**Looking for a target mean nearest-neighbour distance among crystals of space group P-1**

So we have 13 crystals of space group P-1 to pick from. Target mean nearest-neighbour distance: 2.0146 Å, tolerance 0.0200 Å. Calculations are SevenNet-l3i5 in SevenNet, one crystal at a time. Here's the mean atomic mass of each candidate. That part is known already.

```
candidate    mean atomic mass (u)
YScIn2N4                     52.4
TaV3B4                       47.1
Hf2TiVO8                     48.6
HfGe2SnO8                    47.5
HfSi2SnO8                    40.1
AgSiF6                       31.2
ScTaO4                       48.3
Zr4TaNbW2C8                  68.9
LiAuS2                       67.0
Zr2HfSnO8                    50.6
NaZnP2HO7                    21.9
AlInAg2O4                    52.7
HfGeSn2O8                    51.4
```

In crystals of space group P-1, earlier results link the two. A higher mean atomic mass mostly means a larger mean nearest-neighbour distance. We let that steer the choice. The first run is HfSi2SnO8, and it gives 1.8318 Å. The value is too low, so we move to a higher mean atomic mass. We take HfGeSn2O8 (51.4 u) and get 1.9916 Å. From the last two points, a straight line gives a mean atomic mass of roughly 53.0 u. AlInAg2O4 is closest among the rest, at 52.7 u. We get 2.0270 Å. This crystal fits. The search ends here.